Using LAK in VASP, I searched for the pressure that gives BaZrAl2O6 (P4/mmm) a band gap of 2.165 eV, within 0.007 eV. Only the settings 0, 5, 10 and 20 GPa can be calculated here.

Starting at 20 GPa, I get 2.269 eV. At the extreme setting used first, the computed value is too high. The remaining settings lie on a single side, and 5 GPa is taken next. It gives 2.162 eV. This is within the tolerance, so I stopped after two runs.